## Volume per atom among crystals of space group Cm

We search 12 crystals of space group Cm for a volume per atom of 25.35 Å³, within 0.60 Å³, calculating one candidate at a time with PBEsol in VASP.

Each candidate's mean atomic mass is known beforehand and is given here.

```
candidate     mean atomic mass (u)
Si3C2                           22
Si4GeSn2PbC4                    56
Zr3Hf2TiN4                      73
MgCdS2                          50
Pb6Te3SeS2                     147
ScB3N4                          17
ZnHgSe2                        106
Ti2NbVO8                        31
FeCo3Ni6Ru2                     66
AlB5Sb6                         68
BaSr2CdSiGe4                    83
Al3Ga5N8                        34
```

Since earlier results for crystals of space group Cm mostly pair a higher mean atomic mass with a larger volume per atom, the candidates are chosen accordingly.

The search begins with ScB3N4. Its volume per atom is 8.47 Å³. This is too low, so a crystal with a higher mean atomic mass is next: ZnHgSe2, with a mean atomic mass of 106 u. It gives 25.54 Å³. This crystal satisfies the tolerance and is the one looked for, and the search concludes after two runs.